Memo: density of states near the Fermi level requirement and candidate selection among crystals that contain ruthenium

Target: a density of states near the Fermi level of 0.361 states/eV per atom, within 0.020 states/eV per atom, among 12 crystals that contain ruthenium. Each candidate is calculated in turn with LAK in VASP 6.6.1.

Earlier calculations give the mean nearest-neighbour distance for every candidate, as listed below.

| candidate | structure | mean nearest-neighbour distance (Å) |
|---|---|---|
| LaRu2Si2 | I4/mmm | 2.58 |
| Ni2RuSi6 | P-3m1 | 2.36 |
| ScRuGe | P-62m | 2.63 |
| TaRuW2 | F-43m | 2.76 |
| LuRu2Si2 | I4/mmm | 2.53 |
| YRu2Si2 | I4/mmm | 2.54 |
| TaCo2Ru | P4/mmm | 2.65 |
| IrRu3 | Pmm2 | 2.68 |
| Ta2Ni3Ru3 | Pmmm | 2.66 |
| Al2NiRu | P4/mmm | 2.56 |
| AlCu2Ru | F-43m | 2.57 |
| NiRuSi4 | P4/mmm | 2.37 |

Earlier results for crystals that contain ruthenium show that those with a larger mean nearest-neighbour distance mostly have a higher density of states near the Fermi level. This guides the choice of candidates.

1. First up is Ta2Ni3Ru3, at 0.823 states/eV per atom.
2. With the result too high, the search moves to NiRuSi4, whose mean nearest-neighbour distance is 2.37 Å, a smaller value. It yields 0.362 states/eV per atom.

The crystal meets the requirement, so no further candidates are checked. Total: two runs.